**Adjusting share of Al replaced by Ga to bring ScAlN2 (P4/mmm) to a target lattice parameter a**

For ScAlN2 (P4/mmm) I look for the share of Al replaced by Ga that brings the lattice parameter a to 3.0457 Å, give or take 0.0020 Å, using PBEsol in the unnamed code. The settings available to me are 0, 33.3, 66.7 and 100 %, and no others.

I start at 0 %, which gives 3.0334 Å. Result of the first run too low, and that run used the extreme setting at its end of the range. So I can only move one way. 33.3 % gives 3.0461 Å. This is close enough to 3.0457 Å, and the search ends.